We want to find, among 9 films that contain hafnium, one with an ionisation energy of 3.80 eV (within 0.10 eV). Each candidate is calculated in turn using PBEsol in Quantum ESPRESSO. For each candidate we already have the mean nearest-neighbour distance from earlier calculations:

| candidate | crystal structure | film | mean nearest-neighbour distance (Å) |
|---|---|---|---|
| Zr4HfO10(100) | I4/m | 8.0 Å | 2.0078 |
| ZrHfSe4(100) | I-4m2 | 7.9 Å | 2.5473 |
| Hf2AgN3(11-20) | R-3m | 9.8 Å | 2.0421 |
| HfNbNO3(100) | P2_1 | 14.9 Å | 1.9918 |
| Ba2HfO4(001) | I4/mmm | 13.3 Å | 2.2635 |
| Li2HfO3(010) | C2/c | 4.5 Å | 2.0250 |
| HfSiO4(010) | Cmmm | 6.5 Å | 1.8268 |
| Hf2Ti2SeO7(100) | – | 8 Å, Se at the surface | 1.9460 |
| Sr2HfTiO6(100) | I4/m | 8.4 Å | 2.0378 |

Earlier results for films that contain hafnium suggest that a larger mean nearest-neighbour distance usually goes with a lower ionisation energy, and we use that to guide the choice.

I started with Li2HfO3(010), whose ionisation energy comes out as 4.85 eV. Since the result is too high, I moved to a crystal with a larger mean nearest-neighbour distance, namely Ba2HfO4(001) (2.2635 Å), which gives 3.82 eV. With this result the crystal counts as a match for 3.80 eV, and no further candidates need to be checked.